Among 9 crystals that contain hafnium, which one reaches a maximum zone-centre phonon frequency without LO shift of 331.50 cm⁻¹, within 4.00 cm⁻¹? We calculate the maximum zone-centre phonon frequency without LO shift with PBE+D3(BJ) in VASP, candidate by candidate. The candidates and their known mean atomic mass:

```
candidate,structure,mean atomic mass (u)
Zr2Hf3Se10,P-3m1,101
HfTe2,CdI2 type,145
HfPt2Se6,P-3m1,116
HfSnS4,P2/m,71
Hf3Se2S4,C2/m,91
ZrHfSeS3,P3m1,74
HfZnAl2O6,P-3m1,39
ZrHfS4,P2/m,66
ZrHf2Se6,P-3m1,102
```

Earlier results for crystals that contain hafnium show a trend. Those with a higher mean atomic mass mostly have a lower maximum zone-centre phonon frequency without LO shift. We use this to guide the choice.

We calculate ZrHf2Se6 first. Its maximum zone-centre phonon frequency without LO shift is 261.47 cm⁻¹.

Below the target, so we move to a lower mean atomic mass. Zr2Hf3Se10 (101 u) yields 263.54 cm⁻¹.

We are below the target. We pick a crystal with a lower mean atomic mass. That is Hf3Se2S4, with 91 u, and it gives 312.73 cm⁻¹.

The last result is too low. So the next candidate has a lower mean atomic mass: ZrHfSeS3, at 74 u. It gives 331.26 cm⁻¹.

The target was 331.50 cm⁻¹. This crystal meets it, so the search stops here.